## ZrTiN2 (R-3m): density against strain along [11-20] under uniaxial stress

The strain along [11-20] under uniaxial stress giving ZrTiN2 (R-3m) a density of 6.392 g/cm³ (within 0.008 g/cm³) is sought. Each run uses PBE in VASP 6.6.1. Runs are available only at -3.6, -2.4, -1.2 and 0 %.

First run at 0 % gives 6.372 g/cm³. -2.4 % was chosen next because stretching a crystal usually lowers its density and the value so far is too low. It gives 6.449 g/cm³.

Target lies between the results at -2.4 % and 0 %. Next run at -1.2 %: 6.410 g/cm³. No setting meets the tolerance. -1.2 % and 0 % are neighbouring settings and the target of 6.392 g/cm³ lies between their results, but neither is close enough. Closest: -1.2 %, at 6.410 g/cm³. Linear interpolation between the two reaches the target at about -0.6 %.